Screening crystals that contain phosphorus for a target shear modulus

I search 12 crystals that contain phosphorus for a shear modulus of 30.0 GPa, within 3.0 GPa. Each candidate gets its own PET-OMat-S calculation in UPET.

We already have the volume per atom for every candidate from earlier calculations. They are:

```
candidate           volume per atom (Å³)
AlIn2AsP2 (P3m1)                  25.430
ZrCo3P2 (P6/mmm)                  12.489
WMoAs2P2 (Cm)                     15.972
Al4Ga4As3P5 (Cm)                  21.865
Al6Sb2As3P (C2)                   25.142
MnNiP2 (P-3m1)                    12.570
AlGa4InP6 (Cm)                    21.749
Al2GaInAsP3 (Pmm2)                22.805
MgVPBr (P4/mmm)                   19.215
AlIn5P6 (Pm)                      25.389
NiReP (Pnma)                      12.108
Li2TaPO6 (R-3)                     9.117
```

For crystals that contain phosphorus, earlier results show the shear modulus mostly falling as the volume per atom rises. I use this to pick the next candidate. I start with Al4Ga4As3P5, which gives 44.3 GPa. Since the result lies above the target, I pick Al6Sb2As3P, whose volume per atom is larger at 25.142 Å³. It gives 35.0 GPa. Too high, so I move to a larger volume per atom. AlIn2AsP2 has 25.430 Å³ and comes out at 31.6 GPa. That is within the tolerance, so this is the crystal the search was for.